Out of 9 films with (111) faces, which has a work function of 4.621 eV, within 0.020 eV? I computed candidates one after another with RPBE in Quantum ESPRESSO.

Here are the candidates with their mean nearest-neighbour distance, taken from earlier calculations:

| candidate | crystal structure | film | mean nearest-neighbour distance (Å) |
|---|---|---|---|
| Ag2Au(111) | – | 7 Å, Ag at the surface | 2.886 |
| ZrTi(111) | – | 10 Å, Ti at the surface | 2.945 |
| ZrHf(111) | – | 10 Å, Hf at the surface | 3.085 |
| Zr(111) | – | 10 Å, Zr at the surface | 3.131 |
| Cu2Au(111) | – | 7 Å, Cu at the surface | 2.744 |
| ZrTa(111) | – | 10 Å, Ta at the surface | 2.990 |
| Ni2Au(111) | – | 7 Å, Ni at the surface | 2.694 |
| Au(111) | – | 7 Å, Au at the surface | 2.886 |
| Ag(111) | fcc | 7.2 Å | 2.972 |

The choice uses a trend from earlier results for films with (111) faces: where the mean nearest-neighbour distance is larger, the work function is mostly smaller.

1. I started with Cu2Au(111). Its work function comes out as 4.431 eV.
2. Fell short. Next, Ni2Au(111), whose mean nearest-neighbour distance is smaller at 2.694 Å, gives 4.617 eV.

This crystal fits, so the search stops.